### Among crystals of two elements: which crystal has the maximum zone-centre phonon frequency without LO shift we need

We look for a maximum zone-centre phonon frequency without LO shift of 800.93 cm⁻¹, within 30.00 cm⁻¹, among 9 crystals of two elements. The maximum zone-centre phonon frequency without LO shift is calculated with PET-OMAD-S+D3(BJ) in UPET, one candidate at a time. First, the mean nearest-neighbour distance of every candidate. Earlier calculations give these values:

```
candidate    structure  mean nearest-neighbour distance (Å)
RuS2              Pa-3                                2.223
CdSe       zinc blende                                2.606
InN        zinc blende                                2.147
Sb2S3             R-3m                                2.679
GaAs       zinc blende                                2.427
TiO2            P3_221                                1.800
GaP        zinc blende                                2.333
HC2             P2_1/c                                1.203
GeO2          I4_1/amd                                1.871
```

Among crystals of two elements, a larger mean nearest-neighbour distance mostly goes with a lower maximum zone-centre phonon frequency without LO shift, according to earlier results. That helps us pick the next candidate.

1. We begin with GaP and get 360.96 cm⁻¹.
2. This is too low, so we go to a crystal with a smaller mean nearest-neighbour distance. That is InN, with 2.147 Å. Its result is 468.78 cm⁻¹.
3. The result is too low. We move to a smaller mean nearest-neighbour distance and take GeO2 (1.871 Å). It gives 803.49 cm⁻¹.

That is close enough to 800.93 cm⁻¹. This crystal is the one we wanted.